We determine the strain along [001] under uniaxial stress at which the mean nearest-neighbour distance of TiN (rock salt) reaches 2.1148 Å, within 0.0006 Å, using MEAM calculations in LAMMPS. Calculations are available only at 0, +1.2, +2.4 and +3.6 %.

The first run, at 0 %, gives 2.1195 Å. The first run sat at the edge of the available settings and exceeded the target. The search therefore moved inward to +1.2 %, where the result was 2.1163 Å.

The direction was correct but the step too small. The run at +2.4 %, beyond the last one, yields 2.1131 Å. The target of 2.1148 Å lies between the results for +1.2 % and +2.4 %, which are neighbouring settings, but neither is within the tolerance. The closer one is +1.2 %, with 2.1163 Å. Linear interpolation between the two reaches the target at about +1.8 %.